The pressure is varied until the minimum direct gap of H4C4NO (C2/c) lies within 0.02 eV of 4.10 eV. The minimum direct gap is obtained with G0W0@PBE in ABINIT. Structure relaxation had been done separately with r2SCAN+D3(BJ). Only the settings 0, 1.5, 3 and 4.5 GPa are available for calculation.

Starting at 0 GPa, the result is 4.30 eV. A value that is too high at the end of the range leaves only one direction open. This was the case for the first run. The next run used 3 GPa. The calculation gave 3.99 eV.

Drawing a straight line through the last two runs gives about 1.9 GPa. At 1.5 GPa, the nearest available setting, the result is 4.11 eV. This result matches the target of 4.10 eV within the tolerance. The search ends here, after three runs.

The runs described above are summarized below in the order in which they were performed.

| pressure (GPa) | minimum direct gap (eV) |
|---|---|
| 0 | 4.30 |
| 3 | 3.99 |
| 1.5 | 4.11 |